I ask which of 8 point defects in crystals that contain sulfur has a change in volume per atom of 2.238 %, within 0.200 %, and calculate the change in volume per atom for one candidate at a time with PBE+D3(BJ) in Quantum ESPRESSO.

Earlier calculations give the following values of distance to the site's neighbours for the candidates.

| candidate | crystal structure | defect | mean distance to neighbours (Å) |
|---|---|---|---|
| Hg4TeSe2S | Amm2 | 25% Cu | 2.4545 |
| Sb2SeSI2 | P2_1/m | 25% Pb | 3.1145 |
| BiSCl | Pnma | 25% P | 2.6853 |
| Ga4TeSe2S | P3m1 | 12.5% P | 2.3360 |
| In8Te2Se3S3 | P3m1 | 12.5% Pb | 2.9266 |
| In4Te2SeS | P3m1 | P-doped, cell of 32 atoms | 2.5589 |
| BiSBr | Pnma | Cd-doped, cell of 24 atoms | 2.7516 |
| Sb2S3 | Pnma | Bi-doped, cell of 40 atoms | 2.7096 |

Among point defects in crystals that contain sulfur, a larger distance to the site's neighbours has mostly gone with a larger change in volume per atom in earlier results. I let this guide which candidate to try.

The first candidate is Bi-doped Sb2S3, and its change in volume per atom comes out as 0.291 %.

The value falls short of the target. Next comes In8Te2Se3S3 with 12.5% Pb, with a larger distance to the site's neighbours of 2.9266 Å, and it gives 2.308 %.

With this result the crystal matches the target, and I stop.